A worked example: screening crystals of space group Pc that contain oxygen by formation energy

Among 10 crystals of space group Pc that contain oxygen, we look for one whose formation energy comes to −2.240 eV/atom, allowing 0.060 eV/atom either way. We calculate the formation energy with PBEsol in VASP 6.6.1, one crystal at a time. For each candidate, the volume per atom is already known from earlier calculations. The table that follows lists them.

```
candidate   volume per atom (Å³)
SiGeO4                    15.328
VWO4                      10.351
KH2BrCl2O                 24.782
ZrSnO4                    11.777
TaAlO4                     9.734
TiNbO4                     9.845
ZrWO4                     10.942
Cs2H2SeSO8                16.888
ZrVO4                     10.537
HfWN2O2                   10.719
```

When we choose among the candidates, a pattern from earlier results helps. In crystals of space group Pc that contain oxygen, those with a larger volume per atom mostly also have a higher formation energy.

The first candidate is ZrVO4. Its formation energy comes out as −2.958 eV/atom. Too low, so next comes Cs2H2SeSO8 with a larger volume per atom of 16.888 Å³, giving −1.444 eV/atom. Joining the last two results with a straight line points to a volume per atom near 13.549 Å³. We choose ZrSnO4, whose volume per atom of 11.777 Å³ is closest, and get −2.632 eV/atom. Since the value is too low, a crystal with a larger volume per atom is chosen next. This is SiGeO4, with 15.328 Å³, and it gives −2.278 eV/atom. This lies close enough to −2.240 eV/atom, so the search ends with this crystal after four runs.